For Pt2Si3 (P6_3/mmc) I looked for the biaxial strain in the (0001) plane that gives a density of 9.83 g/cm³, accepting a deviation of up to 0.01 g/cm³. The calculations were done with MACE-MPA-0 in MACE 0.3.16. I can run the calculation at -2.25, -1.5, -0.75 and 0 % and at no other setting.

A first calculation at -1.5 % yields 10.02 g/cm³. The value so far is too high. Since stretching a crystal usually lowers its density, I moved to -0.75 %, which gave 9.92 g/cm³. The straight line through the last two results meets the target at about -0.07 %. At 0 %, the closest setting, the result is 9.83 g/cm³. That is within tolerance, so I stopped there.